Which of 12 crystals that contain titanium has a Young's modulus of 259.37 GPa, within 10.00 GPa? Candidates are calculated one at a time with SevenNet-l3i5 using SevenNet 0.13.0.

Previously calculated values of the volume per atom are shown below. Each row is one candidate.

```
candidate            volume per atom (Å³)
Sc4Ti3O12 (R-3)                     10.95
Ba3Ti2NbO9 (P-3m1)                  13.59
Ti6NbCo16Mo (I-42m)                 12.30
TiNbN2 (P-6)                        11.31
TiV3Co3PdSi4 (Pm)                   12.87
TiTaNbC3 (Imm2)                     10.97
TiVGe4 (F222)                       15.52
TiCo6SiGe5 (P-6m2)                  12.77
TiTaO4 (P2_1/c)                     11.57
La3TiO6 (P-62m)                     20.54
Hf4TiC5 (R-3m)                      12.10
ZrTi2Nb3N6 (P3m1)                   10.77
```

For crystals that contain titanium, earlier data link volume per atom and Young's modulus in opposite directions. A larger volume per atom mostly comes with a lower Young's modulus. The search follows this link. The search starts with Ti6NbCo16Mo. The result is 184.61 GPa. The last result is too low. A smaller volume per atom should help, so ZrTi2Nb3N6 (10.77 Å³) is calculated. It gives 259.64 GPa. This crystal is the one that was searched for.